**Finding the biaxial strain in the (100) plane that gives Sr2ZnN2 (I4/mmm) its wanted strain normal to the plane**

The task: find the biaxial strain in the (100) plane that gives Sr2ZnN2 (I4/mmm) a strain normal to the plane of -0.84 %, within 0.10 %. We use PET-OMAD-S+D3(BJ) in UPET 0.3.1. The available runs use -2, -1, +1 and +2 %, and nothing lies in between.

A first run at +2 % returns -1.47 %.
At this point the value is too low. The next run uses -1 %, because a crystal that is stretched in a plane usually gets thinner across it, and it gives 0.68 %.
Drawing a straight line through the last two results, we expect the target at about +1.1 %. The closest setting we can use is +1 %, which yields -0.78 %.
With this value inside the tolerance, no further run is needed.